The question here is at which strain along [010] under uniaxial stress the onset of strong absorption of SnS (Cmcm) reaches 1.502 eV, within 0.006 eV. We answer it with r2SCAN+rVV10 (shifted to the HSEsol gap) calculations in VASP 6.6.1. The settings we can run are -1.6, -0.8, 0, +0.8 and +1.6 %, and those are the only ones available to us.

A first run at 0 % gives 1.553 eV. That is too high, and from one run we can't tell which way to go. So we try +0.8 % as well, which gives 1.572 eV.

If we draw a straight line through the last two points, it hits the target near -2.15 %. So we run at -1.6 %, the closest available setting, and get 1.502 eV. Close enough, so no further runs are needed.